### Finding a crystal with a given density among crystals that contain silver

Here the question is which of 13 crystals that contain silver reaches a density of 9.619 g/cm³, give or take 0.500 g/cm³. The density is computed for one candidate at a time, with PBEsol in VASP 6.6.1.

Each candidate is listed with its mean atomic mass, which is known beforehand.

| candidate | structure | mean atomic mass (u) |
|---|---|---|
| AgAu3 | I4/mmm | 175 |
| In3Ag3AuSb | Pmm2 | 123 |
| ZnCuAgSnTe4 | Aem2 | 108 |
| InTlAg2S4 | I-4 | 83 |
| Ag3H2S | Immm | 60 |
| ZnAg2SnS4 | Pmn2_1 | 66 |
| Al3Ag | P-6m2 | 47 |
| AlCu2Ag | F-43m | 65 |
| Ag2HgI4 | P-42m | 132 |
| Cs2ScAgF6 | Fm-3m | 53 |
| NiCu2Ag | R3m | 73 |
| K4AgAuP2 | Cm | 65 |
| AgAu2 | Cmmm | 167 |

Among crystals that contain silver, a higher mean atomic mass has mostly gone with a higher density in earlier results. This guides which candidate to try next.

Starting with K4AgAuP2, we obtain 3.985 g/cm³. This is too low, so we move to a crystal with a higher mean atomic mass: In3Ag3AuSb, with 123 u. It gives 9.726 g/cm³. This matches the target of 9.619 g/cm³ within the tolerance, so this crystal is the one we were looking for, found after two runs.